## Mean nearest-neighbour distance across crystals that contain zirconium: search for a target value

The goal is a mean nearest-neighbour distance of 2.80 Å, with a tolerance of 0.04 Å. We go through 10 crystals that contain zirconium one at a time and calculate the mean nearest-neighbour distance with PET-OMat-S in UPET 0.3.1. Below, each candidate appears with its known mean atomic mass.

| candidate | structure | mean atomic mass (u) |
|---|---|---|
| ZrSi4GeN8 | Pm | 27.73 |
| LuZr | Cm | 133.10 |
| ZrSi5Ge6 | P3m1 | 55.62 |
| Zr2NbN3 | Immm | 52.90 |
| ZrHfMo2N4 | Pmm2 | 64.71 |
| ZrIr3 | P6_3/mmc | 166.97 |
| ZrZn4Si2GeN8 | P1 | 37.10 |
| Zr2HfTaNb2N6 | P3m1 | 67.65 |
| ZrHf2SiO8 | Cmmm | 50.36 |
| Zr4Al3C6 | P6_3/mmc | 39.84 |

The search draws on earlier results for crystals that contain zirconium, which show that a higher mean atomic mass mostly comes with a larger mean nearest-neighbour distance. First, we calculate ZrZn4Si2GeN8 and obtain 1.87 Å. This is too low, so the next candidate has a higher mean atomic mass: ZrIr3, at 166.97 u. It gives 2.78 Å. That identifies the crystal in question, which ends the search after two runs.